Runs at different values of the biaxial strain in the (001) plane were performed with PBEsol in Quantum ESPRESSO 7.5 in order to bring the minimum direct gap of Ga5InN6 (Cm) to 1.08 eV, within 0.04 eV. Runs can be carried out at 0, +1.5, +3 and +4.5 % and at no other settings.

The initial run is performed at 0 % and gives 1.25 eV. With the first run placed at the extreme setting and its value too high, all remaining candidates lay on one side. Of these, +3 % was calculated next and yielded 0.99 eV. A linear estimate from the last two runs places the target at about +2.0 %. The calculation is therefore performed at +1.5 %, the closest available setting, and yields 1.19 eV. Between the neighbouring settings +1.5 % and +3 %, the calculated values enclose the target of 1.08 eV, yet neither is close enough to it. Of the two, +3 % is closer, giving 0.99 eV. The target is estimated by linear interpolation to be reached near +2.3 %.